Goal: a volume per atom of 27.79 Å³, within 0.20 Å³. Candidates: 8 crystals that contain indium. Method: PBE in the unnamed plane-wave code, one candidate per run.

We already have the mean atomic mass for all candidates. They are listed here.

| candidate | structure | mean atomic mass (u) |
|---|---|---|
| Ga3In2As3 | P3m1 | 83 |
| In3Sb2As | Amm2 | 110 |
| In2BiP | P-4m2 | 117 |
| Al3InAs4 | Amm2 | 62 |
| In2GeO | P-3m1 | 80 |
| GaIn2As3 | P6_3mc | 87 |
| InP | P4_2/mnm | 73 |
| Al5InSb6 | P-4m2 | 82 |

In crystals that contain indium, mean atomic mass and volume per atom mostly rise together: a higher mean atomic mass goes with a larger volume per atom. Earlier results show this, and we use it here.

We calculate Al5InSb6 first. It gives 31.12 Å³. The result is above the target. Next: a crystal with a lower mean atomic mass, namely InP (73 u). Result: 27.91 Å³. So the search ends with this crystal, close enough to 27.79 Å³.